# Selection by formation energy within a set of crystals that contain aluminium

The question is which of 12 crystals that contain aluminium has a formation energy of −0.728 eV/atom, within 0.100 eV/atom. The formation energy is calculated one candidate at a time with MACE-MPA-0 in MACE. Earlier calculations give the mean nearest-neighbour distance for every candidate. The following table lists them.

```
candidate	mean nearest-neighbour distance (Å)
Al2Fe (P4/mmm)	2.46
MnAlFeCo (F-43m)	2.47
Al3B3AsN5 (Cm)	1.65
Al6Sb5As (P-62m)	2.75
AlCd2Cu5 (I4/mmm)	2.59
CaMgAl4O8 (F-43m)	1.96
La2ScAlO6 (R-3)	2.04
AlGa2As2P (C2)	2.42
Al3BAs2P2 (Pmm2)	2.30
AlGaS3 (R-3c)	2.27
La2YAlO6 (P-6m2)	2.13
Al2Au (antifluorite)	2.62
```

The choice of candidates follows a trend seen in earlier results for crystals that contain aluminium. In these, a larger mean nearest-neighbour distance usually comes with a higher formation energy. The first candidate is Al2Fe. Its formation energy comes out as −0.305 eV/atom. The value is above the target. The next candidate needs a smaller mean nearest-neighbour distance. Al3BAs2P2 has 2.30 Å and gives −0.312 eV/atom. This is too high. A crystal with a smaller mean nearest-neighbour distance is next: AlGaS3, with 2.27 Å. It gives −0.694 eV/atom. This matches the target of −0.728 eV/atom within the tolerance. It is the crystal that was sought.